We ask at which biaxial strain in the (111) plane the density of GaIn4CuS8 (F-43m) reaches 4.95 g/cm³, within 0.01 g/cm³, and answer with PET-OMAD-S calculations in UPET. We treat the settings as a discrete list: -2, -1, 0, +1 and +2 %. A run at any value outside this list is not possible.

At 0 %, our first run yields 4.83 g/cm³. The value so far is too low. Since stretching a crystal usually lowers its density, we move to -1 %, which gives 4.89 g/cm³. A straight line through the last two runs reaches the target at about -2.0 %. The nearest available setting is -2 %, which gives 4.95 g/cm³. That value lies close enough to the target, 4.95 g/cm³, and we stop after three runs.